This section describes how I searched 9 crystals that contain aluminium for a band gap of 2.83 eV (within 0.10 eV), computing the band gap for each candidate in turn with LDA in CP2K 2026.2. Before these calculations, I relaxed all structures with r2SCAN.

The mean atomic mass of each candidate is already known and is listed in the following table.

```
candidate          mean atomic mass (u)
Sc2AlIn3N6 (C2/m)                 45.45
InAlN2 (I-42d)                    42.45
Mn2Al (I4/mmm)                    45.62
Al2Ga2GeO8 (C2/m)                 30.31
GaAl3N4 (Cm)                      25.84
AlHO2 (Pa-3)                      15.00
AlIn5N6 (R3)                      57.09
Mg3Al2N4 (C2/c)                   20.32
Al4GaB3As8 (Cm)                   50.59
```

In earlier results for crystals that contain aluminium, the ones whose mean atomic mass is higher mostly have a band gap that is smaller. This trend, which I apply only within crystals that contain aluminium, guided the choice.

Starting with Al4GaB3As8, I obtain 0.53 eV.

To raise the result, I turned to GaAl3N4, which has a lower mean atomic mass of 25.84 u. Its result is 3.58 eV.

The last two results, joined by a straight line, point to a mean atomic mass of about 31.93 u. Among those left, Al2Ga2GeO8 is closest, at 30.31 u. It yields 2.90 eV.

This crystal is therefore the one I was looking for.